A search among crystals with the wurtzite structure for a prescribed minimum direct gap

The question addressed here is which of 9 crystals with the wurtzite structure has a minimum direct gap of 0.633 eV, within 0.070 eV. The minimum direct gap is calculated with RPBE in GPAW, one candidate at a time.

The following table lists the mean nearest-neighbour distance of the candidates, taken from earlier calculations.

| candidate | mean nearest-neighbour distance (Å) |
|---|---|
| CdTe | 2.8987 |
| ZnSe | 2.5115 |
| BeTe | 2.4717 |
| ZnS | 2.3850 |
| AlSb | 2.7134 |
| AlP | 2.3995 |
| AlAs | 2.4995 |
| SiC | 1.9065 |
| MgTe | 2.8452 |

Among crystals with the wurtzite structure, a larger mean nearest-neighbour distance has mostly gone with a smaller minimum direct gap in earlier results, and the search makes use of this.

The first candidate is AlAs, whose minimum direct gap comes out as 1.690 eV. The result lies above the target. Moving to a larger mean nearest-neighbour distance, the next candidate is MgTe, at 2.8452 Å, and it gives 2.438 eV. The result for MgTe does not follow the rule of thumb, as it moved away from the target. The mean nearest-neighbour distance is therefore not all that matters, and the search is continued. As the value exceeds the target, the next candidate is chosen with a larger mean nearest-neighbour distance. This is CdTe (2.8987 Å), which yields 0.654 eV. The result matches the target of 0.633 eV, so this is the crystal that was looked for.